Goal: find the thickness of a film with (10-10) faces that gives InSb (wurtzite) a minimum direct gap of 1.3 eV, to within 0.1 eV. Each run is a PBE calculation in VASP 6.6.1. We can only run the calculations at 4, 8.1, 12.1 and 16.1 Å.

A first calculation at 12.1 Å returns 0.5 eV. The result is below the target. A single run cannot tell the direction, so the next one is at 8.1 Å. It gives 0.7 eV.

Right direction, but too short. We continue to 4 Å and get 1.3 eV. This is within the tolerance, so the search ends.